Crystals that contain phosphorus screened for band gap

This section searches 8 crystals that contain phosphorus for a band gap of 2.5 eV, within 0.1 eV. Calculations are done individually with VASP, using PBE0-1/3. The input structures were relaxed with r2SCAN prior to this work.

The following table lists the candidates with their mean atomic masses, which are known beforehand.

| candidate | mean atomic mass (u) |
|---|---|
| Al7As3P4 (R3m) | 38 |
| P3N5 (Imm2) | 20 |
| Ga2InAsP2 (I-4m2) | 65 |
| In7As3P4 (R3m) | 82 |
| Ba3P2S8 (P-3m1) | 56 |
| InP (zinc blende) | 73 |
| Ga7As3P4 (R3m) | 60 |
| Ba3AsPS8 (P3m1) | 60 |

In earlier results for crystals that contain phosphorus, mean atomic mass and band gap mostly change in opposite directions. Candidates are chosen accordingly.

1. Starting with Ba3P2S8, the result is 4.4 eV.
2. Too high. Moving to a higher mean atomic mass, the next run is In7As3P4 (mean atomic mass 82 u), with a result of 1.9 eV.
3. The linear estimate is a mean atomic mass of about 76 u. Among the candidates not yet calculated, InP is closest with 73 u. It gives 2.5 eV.

InP meets the target with 2.5 eV, after three runs.